## Finding the biaxial strain in the (001) plane that gives NiF2 (rutile) the wanted in-plane stress

We want to know at what biaxial strain in the (001) plane the in-plane stress of NiF2 (rutile) comes to -2.309 GPa, give or take 0.200 GPa. To find out, we run MACE-MPA-0 in MACE 0.3.16. Runs can only be done at the following settings: -1.6, -0.8, +0.8 and +1.6 %.

We start at +1.6 % and get 2.545 GPa. We know that more stretching needs more tensile stress. With the current value too high, that points towards -0.8 %, and the run there gives -1.148 GPa.

From the last two runs, a linear estimate puts the target at roughly -1.55 %. We run at -1.6 %, as close as we can get, and obtain -2.253 GPa. This value is close enough to the target, and we stop after three runs.